Among 9 crystals of space group Pm, a crystal with a bulk modulus of 53.47 GPa, within 4.00 GPa, was sought. Candidates were calculated one after another using PET-MAD-S 1.6 in UPET.

For each candidate, volume per atom was available from earlier calculations and is shown here.

```
candidate      volume per atom (Å³)
ZnCd2HgTe2Se2                 30.41
Al3Ga3Au2Ir2                  16.52
TiWMo2Ge8                     15.80
ZrTi3Si3Ge                    15.86
Si4GeSnN8                     11.70
AlAuRu3B7                     10.26
Pd8Si7Ge                      14.92
Ga4In4Sb7As                   31.16
In8Sb3N5                      22.81
```

Among crystals of space group Pm, a larger volume per atom had mostly gone with a lower bulk modulus in earlier results, and the choice was guided by this. The search began with ZrTi3Si3Ge, whose bulk modulus came out as 132.26 GPa. To bring the value down toward the target, ZnCd2HgTe2Se2 was taken next for its larger volume per atom of 30.41 Å³. The result was 44.34 GPa. Since the last result fell short of the target, In8Sb3N5 was tried next, as its volume per atom of 22.81 Å³ was smaller. It gave 55.11 GPa. With a result within the tolerance around the target of 53.47 GPa, this crystal was taken as the match after three runs.